# Which of the crystals that contain strontium has the wanted effective hole mass

The candidates are 14 crystals that contain strontium. The goal is an effective hole mass of 1.31 mₑ, within 0.07 mₑ. We calculate the effective hole mass of one candidate after another, with PBE in FLEUR.

Earlier calculations give the band gap of each candidate. The table lists them.

| candidate | structure | band gap (eV) |
|---|---|---|
| Sr2TeO | R-3m | 1.089 |
| BaSrMg4Bi4 | P-3m1 | 0.427 |
| Sr2SeO | R-3m | 2.022 |
| BaSrMg4Sb4 | P-3m1 | 0.908 |
| SrF2 | Pnma | 6.988 |
| SrAgSeCl | P4/nmm | 1.079 |
| Sr2SO | R-3m | 2.480 |
| SrMgBr4 | P4/mmm | 1.946 |
| Sr2H3I | P-3m1 | 2.089 |
| BaSrHf2O6 | Fm-3m | 3.678 |
| SrSnO3 | Pnma | 1.759 |
| SrCaTeS | R3m | 1.562 |
| SrCaSnPbO6 | Cm | 0.957 |
| Ba2SrO3 | P-3m1 | 2.508 |

Earlier results for crystals that contain strontium help here. In these, the effective hole mass is mostly larger when the band gap is larger. The first candidate is Sr2SO. Its effective hole mass comes out as 0.64 mₑ. The result is below the target. We pick a crystal with a larger band gap. This is BaSrHf2O6, at 3.678 eV. It gives 1.31 mₑ. This is the crystal we were looking for.